Calculations with CHGNet 0.3.0 in the chgnet package are used to find out at which strain along [110] under uniaxial stress the mean nearest-neighbour distance of GaCuS2 (I-42d) equals 2.3009 Å, to within 0.0002 Å. Runs are available only at the following settings: -3, -2, -1 and 0 %.

The search starts at -3 %, where the result is 2.2973 Å.

A result that is too low can be corrected with a known relation, namely that stretching a crystal usually moves its atoms apart. Following it, the search continues at -2 %, which gives 2.3009 Å.

With this result inside the tolerance, the workflow stops, having used two runs in total.